For Si5Ge (Pmma), the pressure is varied until the lattice parameter a comes within 0.01 Å of 11.48 Å. All runs use r2SCAN in GPAW 26.7.0. Runs are available only at 0, 1.5, 3 and 4.5 GPa.

First run: 11.64 Å at 0 GPa.

A value that is too high calls for a change of setting. It is known that pressure usually shortens the lattice parameters. This points to 3 GPa. With 3 GPa, the value is 11.53 Å.

The next setting comes from a straight line through the last two runs, which gives about 4.4 GPa. The nearest available choice is 4.5 GPa. The run there gives 11.47 Å.

That is within the allowed distance from 11.48 Å. The search is complete.

The following table collects the runs discussed above, from first to last.

```
pressure (GPa)  a (Å)
0               11.64
3               11.53
4.5             11.47
```